Which of 9 crystals that contain silicon reaches a bulk modulus of 182.0 GPa, within 4.0 GPa? We answer this with PET-OMat-S in UPET, calculating one candidate at a time. From earlier calculations, the formation energy of every candidate is known:

| candidate | formation energy (eV/atom) |
|---|---|
| SiGe3 (P-4m2) | 0.017 |
| ThRu3Si2 (P6/mmm) | -0.731 |
| Si6PbC (P1) | 0.290 |
| Pd2SiGe (Pmc2_1) | -0.471 |
| Si7Ge3SnC (Cm) | 0.224 |
| PdPt3Si3Ge (Pm) | -0.586 |
| HfTi7Si7Ge (Pm) | -0.744 |
| Ti2V2PdSi3 (Pm) | -0.471 |
| Ni5Pd3Si2Ge2 (P3m1) | -0.379 |

This trend holds for crystals that contain silicon in earlier results: as the formation energy gets higher, the bulk modulus mostly gets lower. It guides which candidate comes next.

The search begins with Si7Ge3SnC, which gives 77.6 GPa.

That is too low, so the next candidate has a lower formation energy: ThRu3Si2, at -0.731 eV/atom. It gives 194.1 GPa.

The last two results, joined by a straight line, point to a formation energy of about -0.632 eV/atom. Of the candidates left, PdPt3Si3Ge lies closest with -0.586 eV/atom. It gives 156.0 GPa.

After three runs, the search stops with no crystal found. The results and the search rule place the formation energy of the wanted crystal between -0.731 eV/atom and -0.586 eV/atom. No untried candidate lies in this interval. The nearest value comes from ThRu3Si2, with 194.1 GPa.